Finding the pressure that gives TiN (rock salt) the wanted lattice parameter a

We look for the pressure at which TiN (rock salt) has a lattice parameter a of 4.176 Å, within 0.002 Å, and run GFN1-xTB calculations in tblite to find it. We pick the answer from 0, 1.5, 3, 4.5 and 6 GPa, because those are the only settings we can run.

Starting at 0 GPa, we obtain 4.185 Å. So far the result is too high. We know that pressure usually shortens the lattice parameters, so the next run uses 3 GPa and gives 4.167 Å.

A straight line through the last two points meets the target at roughly 1.5 GPa. At 1.5 GPa, the nearest setting, we get 4.177 Å. With this result inside the tolerance, the search is complete.